**Searching crystals that contain lanthanum for a chosen volume per atom**

Our task is to find a crystal. It should have a volume per atom of 29.6 Å³, within 0.6 Å³. The candidates are 12 crystals that contain lanthanum, and we calculate them one by one with PBEsol in SIESTA.

The table below lists the mean atomic mass of every candidate. These values are already known.

```
candidate    structure  mean atomic mass (u)
LaRu2      cubic Laves                   114
La3Al       Cu3Au type                   111
SrLa2SnO6       P2_1/c                    58
LaGe3       Cu3Au type                    89
LaPd2Ge3        P6/mmm                    95
KLaZrSnO6          I-4                    48
LiLaO2            R-3m                    44
LaScAl2O6        Fm-3m                    33
La4B2N2O3           Cm                    59
LaPb3       Cu3Au type                   190
LaTaSe4         Cmc2_1                   106
LiLaSnP2          Pmmm                    65
```

Earlier work on crystals that contain lanthanum gives us a hint. If the mean atomic mass is higher, the volume per atom is mostly larger as well. We follow this hint when choosing.

Let us begin with LaRu2. Its volume per atom is 18.5 Å³. This falls short of the target. Next we look for a higher mean atomic mass. We take LaPb3, whose mean atomic mass is 190 u. It yields 29.6 Å³. So this crystal matches the target of 29.6 Å³. We can stop the search now.